We searched for the pressure that brings the refractive index of BaTiO3 (R3m) to 2.439 within 0.010, using PBE in VASP 6.6.1. We can run at 0, 5, 10 and 15 GPa and at no other setting.

Starting at 0 GPa, we obtain 2.348.

Since the first run was already at an end of the range and came out too low, all remaining settings lie on one side. 5 GPa is next and gives 2.434. The target, 2.439, is met within tolerance, and the search ends.